We sought to identify which of 14 crystals that contain bismuth has an effective electron mass of 0.274 mₑ, to within 0.020 mₑ, by calculating the effective electron mass of one candidate at a time with PBE+D3(BJ) in Quantum ESPRESSO 7.5.

Values of minimum direct gap for each candidate, taken from earlier calculations, are listed below.

| candidate | minimum direct gap (eV) |
|---|---|
| BiTeF (P6_3mc) | 1.420 |
| Bi2I5Br (Cm) | 2.214 |
| BiSbS2I2 (Pmc2_1) | 1.669 |
| BiClO (P4/nmm) | 2.957 |
| BiIO (Pnma) | 2.132 |
| BiSbI3Cl3 (P3) | 2.205 |
| BiBrO (P4/nmm) | 2.375 |
| LiBiCl4 (C2/m) | 3.053 |
| BiSI (Pnma) | 1.752 |
| BiSeI (Pnma) | 1.473 |
| AuBiH4O4 (P2/m) | 2.636 |
| BiSbS3 (P2_1/m) | 0.462 |
| BiI3 (P-31m) | 2.200 |
| BiCl3 (P-31m) | 3.034 |

Earlier data for crystals that contain bismuth suggest that the minimum direct gap and the effective electron mass vary together: where the minimum direct gap is larger, the effective electron mass is mostly larger as well. The choice of candidates followed this pattern.

The search started with BiSbI3Cl3, yielding 0.465 mₑ. The result lies above the target. The next candidate, BiSeI, has a smaller minimum direct gap (1.473 eV) and gave 0.261 mₑ. This crystal thus satisfies the target of 0.274 mₑ and concludes the search.